### Target lattice parameter a of AlNi (CsCl type) reached through the pressure

For AlNi (CsCl type), the pressure giving a lattice parameter a of 2.8193 Å (within 0.0030 Å) is determined by a series of PBEsol runs in the unnamed code. Calculations are available for 0, 3, 6, 9 and 12 GPa only.

The search is started at 0 GPa, which gives 2.8625 Å. The result is too high, and pressure usually shortens the lattice parameters. The next setting is therefore 6 GPa, for which 2.8318 Å is obtained.

From the last two runs, a straight line suggests about 8.4 GPa. The closest setting available is 9 GPa, which yields 2.8180 Å. The target of 2.8193 Å is met within the tolerance, and the search is stopped.